# Searching crystals that contain tantalum for a chosen density of states near the Fermi level

Here the question is which of 14 crystals that contain tantalum reaches a density of states near the Fermi level of 0.080 states/eV per atom, within 0.020 states/eV per atom. The candidates are calculated with r2SCAN+SOC in the unnamed code, one at a time.

Earlier calculations already give the volume per atom of each candidate, as listed in the table below.

| candidate | volume per atom (Å³) |
|---|---|
| Ta3WMo2 (P4/mmm) | 16.7 |
| TaAs2 (P6_222) | 16.7 |
| Ta2Al3Pt (R-3m) | 15.4 |
| HfTaCN (R3m) | 11.4 |
| TiTa2Ru3 (P4/mmm) | 15.3 |
| Ta2Nb2CN (P3m1) | 13.7 |
| Zr3TaC4 (Pm-3m) | 12.5 |
| TaWSi2Ge2 (Amm2) | 14.7 |
| ZrTa3Si2 (Fmm2) | 16.7 |
| TaMo3N4 (P-6m2) | 10.2 |
| TaSiP (P4/nmm) | 15.1 |
| Ta6CN2 (P-31m) | 13.4 |
| Ta3C2 (P-3m1) | 12.8 |
| TaVN2 (Pmm2) | 9.7 |

Among crystals that contain tantalum, earlier results show a general pattern: where the volume per atom is larger, the density of states near the Fermi level is mostly higher as well. This helps guide the search.

For the first candidate, HfTaCN, the density of states near the Fermi level is 0.285 states/eV per atom.

This is too high, so a crystal with a smaller volume per atom comes next: TaVN2, with 9.7 Å³. It gives 0.066 states/eV per atom.

This crystal therefore meets the target, and the search stops after two runs.